At which biaxial strain in the (001) plane does the strain normal to the plane of YScSi2O7 (C2) come to 1.04 %, within 0.20 %? We find out with PBE in VASP 6.6.1. Our data set gives results at -2, -1, +1 and +2 % only.

The search starts at +2 %, with a result of -2.06 %.

Here a crystal that is stretched in a plane usually gets thinner across it. Our result is too low, so -1 % is the sensible next step. It yields 1.04 %. That is close enough to 1.04 %, and we stop here after two runs.